The question is simple to state: what strain along [1-100] under uniaxial stress gives WN (WC type) a uniaxial stress of 2.260 GPa, to within 0.500 GPa? Calculations with PET-OMat-S in UPET provide the answer. For this question, I am limited to -1, -0.5, +0.5 and +1 %.

I start with a run at -0.5 % and obtain -2.181 GPa. My result is too low at this point. Since more stretching needs more tensile stress, the next setting should be +1 %. It gives 4.820 GPa. A linear estimate based on the last two runs gives about +0.45 %. Since +0.5 % is the nearest setting available, I run it and find 2.599 GPa. This result lies within the tolerance of the target value, so no further run is needed.